### Screening crystals of four elements for a target minimum direct gap

We ask which of 10 crystals of four elements has a minimum direct gap of 2.1 eV, within 0.3 eV, and calculate the minimum direct gap one candidate at a time with rev-vdW-DF2 in CP2K. A relaxation with LDA precedes these calculations and fixes the structures. Each candidate comes with a known mean atomic mass, listed below.

| candidate | structure | mean atomic mass (u) |
|---|---|---|
| Al2InBAs4 | Pm | 59.91 |
| Ba2HfTiO6 | P4/mmm | 59.70 |
| Cs2KYF6 | Fm-3m | 50.78 |
| ScZnInO4 | R3m | 41.31 |
| Cs2LiYF6 | Fm-3m | 47.57 |
| BaSrZr2O6 | Fm-3m | 50.34 |
| Cs2YAgF6 | Fm-3m | 57.66 |
| Os2P2NCl | Pc | 81.98 |
| Cs2RbYF6 | Fm-3m | 55.42 |
| Cs2NaYF6 | Fm-3m | 49.17 |

The choice follows a trend in earlier results for crystals of four elements: a higher mean atomic mass usually comes with a smaller minimum direct gap. The first candidate is BaSrZr2O6, and its minimum direct gap comes out as 3.4 eV. The result exceeds the target. We therefore pick Cs2RbYF6, whose mean atomic mass is higher at 55.42 u, and obtain 6.6 eV. Contrary to the rule of thumb, Cs2RbYF6 takes the value further from the target. The mean atomic mass alone does not decide the outcome, and we continue. Since the value lies above the target, we choose a higher mean atomic mass and calculate Os2P2NCl (81.98 u), which gives 0.5 eV. Too low. The next candidate, Ba2HfTiO6, has a lower mean atomic mass (59.70 u) and yields 2.1 eV. It is the crystal the search is after, so no further candidate is checked.